Mn2Ni3Pt3 (P4mm): strain along [100] under uniaxial stress needed for a chosen density

Goal: find the strain along [100] under uniaxial stress at which the density of Mn2Ni3Pt3 (P4mm) reaches 14.067 g/cm³, within 0.006 g/cm³. Calculations with PBEsol in the unnamed plane-wave code answer this. Runs are possible only at 0, +1, +2 and +3 %.

The first run, at 0 %, gives 14.178 g/cm³. Current result too high, and stretching a crystal usually lowers its density, so the search moves to +2 %. Result: 14.107 g/cm³.

A straight line through the last two runs reaches the target at about +3.1 %. The nearest available setting is +3 %, which gives 14.068 g/cm³. This is within the tolerance, so the search ends.

Table of these runs, chronological:

| strain (%) | density (g/cm³) |
|---|---|
| 0 | 14.178 |
| 2 | 14.107 |
| 3 | 14.068 |